## Searching crystals of the WC type for a given maximum zone-centre phonon frequency without LO shift

Problem: 12 crystals of the WC type are candidates for a maximum zone-centre phonon frequency without LO shift of 282.1 cm⁻¹, within 10.0 cm⁻¹. We calculate them one by one with PET-OMat-S in UPET 0.3.1. Below, volume per atom for each candidate, taken from earlier calculations.

```
candidate  volume per atom (Å³)
WC                       10.574
AlRh                     14.195
WSi                      14.902
AlCu                     13.537
ZrTe                     24.235
HfAl                     19.630
YTe                      29.646
TaC                      11.613
VAl                      14.601
TiSe                     17.276
AlCo                     12.290
WGe                      15.931
```

Use the trend found earlier for crystals of the WC type: a larger volume per atom mostly means a lower maximum zone-centre phonon frequency without LO shift.

First, AlRh. Its maximum zone-centre phonon frequency without LO shift comes out as 349.0 cm⁻¹. Since the value is too high, TiSe follows, its volume per atom being larger at 17.276 Å³. It yields 276.6 cm⁻¹. This crystal meets the tolerance and ends the search.